Finding the biaxial strain in the (110) plane that gives BaCaTi2O6 (P4/mmm) a target density

At what biaxial strain in the (110) plane does the density of BaCaTi2O6 (P4/mmm) reach 5.408 g/cm³, within 0.020 g/cm³? We answer this with LDA calculations in VASP. Only -2.4, -1.2, 0, +1.2 and +2.4 % can be used as settings for the runs.

We started at +2.4 %, which gives 5.074 g/cm³. Stretching a crystal usually lowers its density, as is well established. With the value too low, the search moves to 0 % and obtains 5.242 g/cm³.

Drawing a straight line through the last two results suggests about −2.4 %. The nearest setting we can use is −2.4 %, giving 5.417 g/cm³. That is within the tolerance of the target, so the search stops here.